Question: which of 8 crystals that contain selenium reaches a quasiparticle mass enhancement of 1.451, to within 0.020? Candidates are run one after another with PBEsol+DMFT in w2dynamics. The structures used here come from an earlier relaxation with rev-vdW-DF2. The DMFT results are for the paramagnetic state at 600 K. From earlier calculations, the candidates have the following values of maximum instantaneous d-shell moment:

```json
[
  {"candidate": "HfVSe4", "structure": "P-3m1", "max. instantaneous moment of a d shell (μB)": 2.0},
  {"candidate": "VSeS", "structure": "R-3m", "max. instantaneous moment of a d shell (μB)": 1.9},
  {"candidate": "CrNi2Se4", "structure": "P-42m", "max. instantaneous moment of a d shell (μB)": 2.0},
  {"candidate": "CrCu2Se4", "structure": "P-42m", "max. instantaneous moment of a d shell (μB)": 1.9},
  {"candidate": "NbSe2", "structure": "R3m", "max. instantaneous moment of a d shell (μB)": 1.7},
  {"candidate": "VSe2", "structure": "R3m", "max. instantaneous moment of a d shell (μB)": 1.9},
  {"candidate": "NbSeS", "structure": "R-3m", "max. instantaneous moment of a d shell (μB)": 1.7},
  {"candidate": "VSe2", "structure": "CdI2 type", "max. instantaneous moment of a d shell (μB)": 1.9}
]
```

In earlier results for crystals that contain selenium, the ones with a larger maximum instantaneous d-shell moment have mostly had a larger quasiparticle mass enhancement too. We use this to pick the next candidate. First up is HfVSe4. Its quasiparticle mass enhancement comes out at 1.889. The result is above the target, so the next candidate should have a smaller maximum instantaneous d-shell moment. VSeS, with 1.9 μB, comes out at 1.455. This crystal is the one we were after, and the search ends.